### Finding a wanted band gap among crystals of 5 elements

The aim is to find, among 10 crystals of 5 elements, one with a band gap of 3.3 eV ± 0.1 eV. Candidates are calculated one by one with PBEsol in CP2K 2026.2. For each candidate, the formation energy from earlier calculations is shown in the table.

\begin{tabular}{lr}
\hline
candidate & formation energy (eV/atom) \\
\hline
MnCo2Ni4PtB8 (Cm) & -0.3258 \\
SrCaZrTiO6 (F-43m) & -3.2576 \\
BaSrZrHfO6 (P4\_2/mmc) & -3.4445 \\
BaYCrCuO5 (P4mm) & -2.3857 \\
RbPTeH2O3 (Cm) & -1.4268 \\
ZnCu2SiSe2S2 (C2) & -0.4674 \\
AlIn3SbAsP2 (Pmm2) & -0.2072 \\
La3YTa2Nb2O16 (C2) & -3.2627 \\
Al2In2SbAsP2 (Pmm2) & -0.2637 \\
ZnCd3Te2SeS (Pm) & -0.4566 \\
\hline
\end{tabular}

Earlier results for crystals of 5 elements show that those with a higher formation energy mostly have a smaller band gap. This guides the choice.

1. ZnCu2SiSe2S2 is calculated first. The band gap is 0.6 eV.
2. The result falls short of the target. We move to SrCaZrTiO6, with a lower formation energy of −3.2576 eV/atom, and get 2.4 eV.
3. Too low. Next is BaSrZrHfO6, whose formation energy is lower at −3.4445 eV/atom. The result is 3.3 eV.

This meets the target of 3.3 eV. The search ends here.